The task is to pick, from 16 crystals of four elements, a crystal whose mean nearest-neighbour distance is 1.900 Å, within 0.030 Å. The mean nearest-neighbour distance is computed with PBEsol in Quantum ESPRESSO, one candidate after another.

Here is the mean atomic mass of every candidate, which is already available.

```
candidate,structure,mean atomic mass (u)
Cs2GePbI6,Fm-3m,130.71
ZrTiTa2Si4,Pmm2,76.67
CaHfO2F2,R3m,48.09
MnFeNiPt,Cmmm,91.14
Zr3Ti2NbN6,C2/m,45.53
TaVCN,P31m,64.48
Zr2SnPb3O9,P4mm,71.12
TaWCO,P3m1,98.20
Mn2CoNiP2,Pmn2_1,48.24
HfTi2NbO8,Cm,41.26
K2NbBiO6,Fm-3m,47.61
Zr2Hf2TiN5,Immm,65.73
ScAl2Ga3N6,P3m1,32.68
Ti2SiPbO6,P4/mmm,42.70
Mn2Cu2SbAs,P4mm,72.27
SrGe2PbO6,R-3m,53.61
```

In crystals of four elements, the mean atomic mass and mean nearest-neighbour distance have tended to move together in earlier results: a higher mean atomic mass mostly means a larger mean nearest-neighbour distance. That guides the search.

The first candidate, Cs2GePbI6, gives 3.208 Å. The value is above the target. A crystal with a lower mean atomic mass is needed, so I took HfTi2NbO8 (mean atomic mass of 41.26 u), and it gives 1.902 Å. With this result the crystal counts as a match for 1.900 Å, and no further candidates need to be checked.